# A search among crystals that contain germanium for a wanted band gap

Among 11 crystals that contain germanium, which one has a band gap of 0.63 eV, within 0.08 eV? To answer this, we calculate the band gap with r2SCAN in VASP 6.6.1, one candidate after another.

The table gives the mean atomic mass of each candidate. These values are known in advance.

```json
[
  {"candidate": "Sc2Ge2O7", "structure": "Fd-3m", "mean atomic mass (u)": 31.56},
  {"candidate": "KGeF3", "structure": "cubic perovskite", "mean atomic mass (u)": 33.74},
  {"candidate": "CdGeAs2", "structure": "R3m", "mean atomic mass (u)": 83.72},
  {"candidate": "GeSb4Te7", "structure": "P-3m1", "mean atomic mass (u)": 121.07},
  {"candidate": "Ge3S", "structure": "Cu3Au type", "mean atomic mass (u)": 62.49},
  {"candidate": "GeSb2Te4", "structure": "I-4m2", "mean atomic mass (u)": 118.08},
  {"candidate": "VGe3", "structure": "Pm-3n", "mean atomic mass (u)": 67.21},
  {"candidate": "Ni7Ge4", "structure": "P-6m2", "mean atomic mass (u)": 63.76},
  {"candidate": "CsGeF3", "structure": "cubic perovskite", "mean atomic mass (u)": 52.51},
  {"candidate": "Si3Ge", "structure": "Pmm2", "mean atomic mass (u)": 39.22},
  {"candidate": "SiGe", "structure": "P-6m2", "mean atomic mass (u)": 50.36}
]
```

For crystals that contain germanium, earlier results indicate that the mean atomic mass and the band gap tend to move in opposite directions. This informs which candidate to try.

A first calculation, for Ni7Ge4, gives a band gap of 0.00 eV. The value is too low. A lower mean atomic mass is called for, so SiGe comes next (50.36 u). The result is 0.58 eV. With this result the target is met. The search ends here.